Finding the strain along [100] under uniaxial stress at which Sc2GaN3 (Immm) has the desired density

At what strain along [100] under uniaxial stress does the density of Sc2GaN3 (Immm) reach 4.957 g/cm³, within 0.005 g/cm³? This is determined by calculations with PET-OMat-S in UPET 0.3.1. Runs can be carried out at the following settings only: 0, +1.2, +2.4 and +3.6 %.

The first run, at 0 %, gives 5.060 g/cm³.

The value obtained is too high. Physically, stretching a crystal usually lowers its density. The search accordingly proceeds to +2.4 %, with a result of 4.992 g/cm³.

A straight line through the last two runs reaches the target at about +3.6 %. The nearest setting available is +3.6 %, which gives 4.957 g/cm³.

Since this is within the tolerance, the search is closed, having taken three runs in total.